Our question: at what pressure does the lattice parameter c of LiPbN (P4_2/mmc) reach 6.88 Å, within 0.01 Å? We answer it with PET-MAD-S 1.6 calculations in UPET. The available settings are 0, 1.5, 3, 4.5 and 6 GPa. No values in between can be computed here.

We begin with a run at 6 GPa. It returns 6.80 Å. Physics tells us that pressure usually shortens the lattice parameters. The value is too low, so we step to 3 GPa. The result is 6.85 Å. From a straight line through the last two results, we expect the target near 1.2 GPa. The nearest setting on offer is 1.5 GPa. There we get 6.87 Å. The result lies within the tolerance. The search is over after three runs.